Identifying a crystal with a prescribed longitudinal speed of sound among crystals that contain aluminium

Among 13 crystals that contain aluminium, one with a longitudinal speed of sound of 6.75 km/s within 0.10 km/s is sought. Candidates are calculated one after the other with SevenNet-0 using SevenNet. The volume per atom of each candidate is known from earlier calculations and is listed in the following table.

```
candidate   structure  volume per atom (Å³)
Al2In3AsP4         Cm                  24.5
NbAlRu2        P4/mmm                  14.8
TiTa2Al9         C2/m                  16.0
Al4BSb2As3       Imm2                  23.3
Al2In3BAs6         Cm                  24.4
LiMgAlF6        P-31c                  10.3
AlInS3       P6_3/mmc                  21.2
Al2GaSb3         P3m1                  30.2
AlGaSbP            Pm                  24.8
AlInCo2Cu2       P3m1                  13.9
AlInO3            R3c                  10.6
Sc7AlN8          C2/m                  11.1
VMnAlB2          Amm2                   9.7
```

Among crystals that contain aluminium, a larger volume per atom has generally been found to accompany a lower longitudinal speed of sound in earlier results. The selection of candidates is guided accordingly.

The first candidate is VMnAlB2, with a longitudinal speed of sound of 7.40 km/s. To lower the result, a candidate with a larger volume per atom is selected, namely AlInCo2Cu2 (13.9 Å³). It yields 4.92 km/s. Linear estimation from the two latest results indicates a volume per atom of about 10.8 Å³. Of those remaining, AlInO3 (10.6 Å³) is the nearest, and it gives 6.72 km/s. The deviation from the target lies within the tolerance. This crystal is accordingly the one sought, found after three runs.